Among 11 cadmium-doped crystals, one with a change in volume per atom of 2.29 %, within 0.20 %, is sought. Calculations with r2SCAN+rVV10 in the unnamed code are run one candidate at a time.

Earlier calculations report the distance to the site's neighbours for all candidates. The values are collected in the following table.

```
candidate    crystal structure                                                               defect  mean distance to neighbours (Å)
Cu2AgPS4                 I-42m                                           Cd-doped, cell of 32 atoms                            2.516
In2Si2O7                 Fd-3m                                           Cd-doped, cell of 44 atoms                            2.113
Ga2In2Se3S                P3m1                                           Cd-doped, cell of 32 atoms                            2.648
ZnO                  rock salt                                           Cd-doped, cell of 32 atoms                            2.248
Ge2Sb4Te7Se                 Cm                                           Cd-doped, cell of 28 atoms                            3.005
GaFe3               Cu3Au type                                           Cd-doped, cell of 32 atoms                            2.634
GaCuTe2                  I-42d  Cd-doped, +1.6% biaxial strain in the (001) plane, cell of 32 atoms                            2.808
PbTiO3                    P4mm                                           Cd-doped, cell of 40 atoms                            2.198
ZnSe               zinc blende                                           Cd-doped, cell of 54 atoms                            2.595
Ga2S3                       Cc                                           Cd-doped, cell of 30 atoms                            2.499
GeBi2Te4                  R-3m                                           Cd-doped, cell of 28 atoms                            3.081
```

For cadmium-doped crystals, earlier results link the distance to the site's neighbours and the change in volume per atom. A larger distance to the site's neighbours mostly means a smaller change in volume per atom. The choice of candidates follows this rule.

For Cd-doped Ga2S3, the first candidate, the calculated change in volume per atom is 1.48 %.

This is under the target. Next is Cd-doped ZnO, with a smaller distance to the site's neighbours of 2.248 Å. The result is 2.25 %.

The value fits the target within the tolerance. The search ends after two runs.